### Screening of crystals of two elements for a chosen value of the density of states near the Fermi level

Using VASP 6.6.1 at the BLYP level, I search 10 crystals of two elements for a density of states near the Fermi level of 0.60 states/eV per atom, with a tolerance of 0.05 states/eV per atom, calculating one candidate at a time.

I start from the volume per atom values of the candidates, known from earlier calculations and collected in the following table.

```
candidate  structure  volume per atom (Å³)
AlRu       CsCl type                 14.06
TaB2          P6/mmm                  9.54
V4N            Pm-3m                 12.56
Nb2Ru         I4/mmm                 17.55
LuB6           Pm-3m                  9.87
NbMo5         P4/mmm                 16.81
NbO2          rutile                 12.33
VRh        CsCl type                 14.77
VB              Cmcm                  9.38
MgB2          P6/mmm                  9.74
```

Earlier results for crystals of two elements show that those with a larger volume per atom mostly have a higher density of states near the Fermi level. I use this trend to guide the choice of the next candidate.

V4N is calculated first and gives 1.40 states/eV per atom. Since the value is too high, the next candidate should have a smaller volume per atom. I take VB (9.38 Å³), which yields 0.33 states/eV per atom. From a linear estimate based on the last two results, I expect the target near a volume per atom of 10.18 Å³. The nearest remaining candidate is LuB6, at 9.87 Å³, which yields 0.12 states/eV per atom. The value for LuB6 runs against the expected trend, so I cannot rely on the volume per atom alone. With the result below the target, I move to NbO2, whose volume per atom of 12.33 Å³ is larger. The calculation gives 0.57 states/eV per atom. This crystal is the one sought, as its value is close enough to 0.60 states/eV per atom to meet the tolerance.